The question addressed here is at which strain along [1-100] under uniaxial stress the volume per atom of ZnAlSbTe (R3m) comes to 28.664 Å³, allowing a deviation of 0.030 Å³. Calculations with PBEsol, run in VASP, are used to answer it. Runs can be carried out at -2, -1, 0, +1 and +2 % and at no other settings.

Starting at +2 %, the value obtained is 28.929 Å³. The value so far was too high, and since stretching a crystal usually gives it more volume, the search moved to +1 %, which gave 28.795 Å³. A straight line through the last two runs reaches the target at about 0.0 %. The nearest available setting is 0 %, and the run there gives 28.663 Å³. That result lies close enough to the target of 28.664 Å³, and no further runs were needed.